For Cr2TeSe (Amm2), we search for the biaxial strain in the (100) plane that gives a mean nearest-neighbour distance of 2.6160 Å within 0.0010 Å. The runs use PBEsol in the unnamed code. Calculations are available only at -2.25, -1.5, -0.75 and 0 %.

The search begins at 0 %, with a result of 2.6280 Å.
Because stretching a crystal usually moves its atoms apart, a result that is too high points to −1.5 %. That setting gives 2.6186 Å.
Drawing a straight line through the last two results points to about −1.91 %. At the nearest setting, −2.25 %, the result is 2.6136 Å.
No setting meets the tolerance. The target of 2.6160 Å lies between the results for −2.25 % and −1.5 %, two neighbouring settings. The closer one is −2.25 %, with 2.6136 Å. A straight line between the two results reaches the target near −1.89 %.